I go through 11 crystals that contain oxygen one by one, calculating the mean nearest-neighbour distance with PBEsol in the unnamed plane-wave code, until one is within 0.020 Å of 1.660 Å. The candidates with their known mean atomic mass:

```
candidate	structure	mean atomic mass (u)
ZnNi2O4	spinel	35
SiGeO4	F-43m	27
Ta3GeO8	I-42m	62
LaIn2SbO6	R32	59
PNO	I2_12_12_1	20
Ba2HfTiO6	Fm-3m	60
Hf2SnPbO6	P4/mmm	78
CaZnO2	R-3m	34
LuAl2GaO6	Cm	39
ZnSn3O4	Cmmm	61
ZrSi3Ge2O12	P1	28
```

I go by a trend from earlier results for crystals that contain oxygen: the ones with a higher mean atomic mass mostly also have a larger mean nearest-neighbour distance.

First candidate: LaIn2SbO6. Its mean nearest-neighbour distance comes out as 2.168 Å. Since the value is too high, I pick PNO, whose mean atomic mass is lower at 20 u. Result: 1.582 Å. Drawing a straight line through the last two points, I expect the target near a mean atomic mass of 25 u. I take SiGeO4 (27 u) and get 1.627 Å. The linear estimate from the last two results is a mean atomic mass of roughly 32 u. The closest remaining candidate is CaZnO2, at 34 u. Result: 2.239 Å. Taking the last two results as a straight line, the target lies at a mean atomic mass near 27 u, so I calculate ZrSi3Ge2O12 (28 u) next: 1.669 Å. It matches 1.660 Å within the tolerance, so this is the crystal I wanted.